This section follows a search for the biaxial strain in the (001) plane that gives LaAlGe (I4_1md) a mean nearest-neighbour distance of 2.7300 Å, within 0.0006 Å, the mean nearest-neighbour distance being calculated with r2SCAN in the unnamed code. It should be kept in mind that the available settings are restricted to 0, +1.2, +2.4 and +3.6 %, and no calculation can be performed between or beyond them.

At 0 %, the starting point, the result is 2.7395 Å. The search began at an end of the available settings, where the result proved too high. With every remaining option on the opposite side, the natural next step was +2.4 %, and it produced 2.7302 Å. This lies within the tolerance, and the search ends here.